Picking one of the crystals that contain germanium by its minimum direct gap

Goal: find which of 8 crystals that contain germanium has a minimum direct gap of 1.4 eV, within 0.1 eV. We calculate the minimum direct gap one candidate at a time with r2SCAN in VASP. Before these calculations, another method, rev-vdW-DF2, relaxes the crystal structures. We already have the mean atomic mass of each candidate, listed here:

```
candidate    structure  mean atomic mass (u)
GeSb2Te4           R3m                   118
ZrGeCl6          P-31m                    47
GeBi2Sb2Se7       P3m1                   107
WSiGeO6             P2                    42
Ge3SnS4             Pm                    58
GeBi2Te2S2         R3m                   116
Ge4TeSeS2           Pm                    70
GeBi2Te4           R3m                   143
```

For crystals that contain germanium, earlier results link a higher mean atomic mass to a smaller minimum direct gap in most cases. That guides which candidate comes next.

We begin the search at ZrGeCl6, which yields 2.8 eV.

The result lies above the target. Next is GeBi2Sb2Se7, whose mean atomic mass is higher (107 u), and it yields 0.3 eV.

The linear estimate from the last two results points to a mean atomic mass near 81 u. The closest remaining candidate is Ge4TeSeS2, at 70 u. Result: 0.9 eV.

We need a higher value and turn to Ge3SnS4, with a lower mean atomic mass of 58 u. It returns 1.4 eV.

This crystal fits 1.4 eV, so the search closes after four runs.